# Reaching a target volume per atom in LaNi5 (P6/mmm) by varying the share of Ni replaced by Cu

The question: at which share of Ni replaced by Cu does the volume per atom of LaNi5 (P6/mmm) reach 13.672 Å³, within 0.080 Å³? Calculations with PBEsol in VASP answer it. Only the settings 0, 40, 60, 80 and 100 % are open to us.

The first run, at 40 %, gives 14.172 Å³.

The value lies above the target. One point does not fix the direction. So we try 60 % next, which gives 14.458 Å³.

Draw a straight line through the last two results. It meets the target near 5 %. We run the nearest setting, 0 %, and get 13.673 Å³.

The result is close enough to 13.672 Å³. The search is complete after three runs.